**Selecting from crystals of space group R-3m by minimum direct gap**

Using PBE in FLEUR, the minimum direct gap is calculated candidate by candidate until one of the 13 crystals of space group R-3m comes within 0.200 eV of 5.189 eV. For the crystal structures, a prior relaxation with PBEsol was used. Below, each candidate is shown with its mean atomic mass, which is available in advance.

```
candidate   mean atomic mass (u)
Li5BrCl4                      26
LiHF2                         11
Na5BrCl4                      34
Sc3In2N5                      43
KScO2                         29
ScTlSe2                      102
BaCdF4                        54
CsLaS2                        84
K4CdAs2                       60
Pb5TeSe2S2                   139
LaOF                          58
Si4Ge                         37
Si5GeN8                       23
```

The choice of candidates follows a pattern seen in earlier results for crystals of space group R-3m: a higher mean atomic mass mostly comes with a smaller minimum direct gap.

1. First in line is Sc3In2N5, with a minimum direct gap of 1.241 eV.
2. With the result too low, LiHF2 follows, having a lower mean atomic mass of 11 u. It gives 8.487 eV.
3. A linear estimate from the last two results gives a mean atomic mass of about 26 u. With 26 u, Li5BrCl4 is the closest of the remaining crystals, and it yields 5.282 eV.

The search ends here, since this crystal meets the target of 5.189 eV.